Searching films that contain gallium for a target ionisation energy

The aim was to find, among 13 films that contain gallium, a crystal whose ionisation energy equals 6.6 eV to within 0.1 eV. Each candidate was calculated in turn using HSE06 in VASP 6.6.1. Prior calculations have established the band gap of all the candidates, and we summarise them as follows.

```
candidate          crystal structure    film  band gap (eV)
Ga2O3(100)                      Pbcn   7.4 Å           4.19
GaBN2(11-20)                    P3m1   5.7 Å           3.16
GaHO2(010)                      Pnma   7.4 Å           4.37
AlGa2As2P(010)                  Imm2  17.8 Å           1.58
Zn2GaNO2(100)                 Cmc2_1   4.8 Å           3.02
TaGaO4(001)                     P2/c  12.4 Å           4.61
ZnGaAgSe3(010)                    Cm  10.0 Å           2.33
GaBiO3(001)                     Pcca   9.9 Å           2.92
Li3AlGa2O6(010)                   Cm   9.2 Å           3.57
Al2Ga3SbP4(11-20)                R3m   7.9 Å           1.55
GaAlSb2(110)                   I-42d   4.3 Å           1.81
Ga2In3P5(100)                  I-4m2   6.0 Å           1.06
SrAlGaSe4(100)                P4/nbm  11.5 Å           3.10
```

Among films that contain gallium, earlier results show that a larger band gap generally goes with a higher ionisation energy. This trend guided the choice of candidates.

The first candidate, Al2Ga3SbP4(11-20), gave an ionisation energy of 5.5 eV. Since the value was too low, Zn2GaNO2(100) was calculated next, its band gap of 3.02 eV being larger. The result was 6.1 eV. A linear estimate based on the two latest results puts the target near a band gap of 4.25 eV. The nearest remaining candidate is Ga2O3(100), with 4.19 eV, which yielded 7.5 eV. Fitting a straight line to the last two results suggests a band gap of roughly 3.44 eV. Li3AlGa2O6(010), at 3.57 eV, is the closest of the candidates left and gave 7.1 eV. With the result above the target, the search moved to SrAlGaSe4(100), whose band gap is smaller at 3.10 eV, and obtained 6.7 eV. This crystal thus satisfies the target of 6.6 eV and concludes the search.